To settle which pressure yields a band gap of 2.80 eV for MgS (rock salt), within 0.01 eV, a series of PBEsol calculations was run in Quantum ESPRESSO. Because runs can only be performed at 0, 3, 6, 9 and 12 GPa, the question comes down to choosing among these settings.

A first calculation at 0 GPa yields 2.73 eV. The search began at the edge of the range, where the result turned out too low. That narrowed the options to settings on one side only, and the following run, with 3 GPa, gives 2.80 eV. That falls inside the tolerance, which brings the search to a close.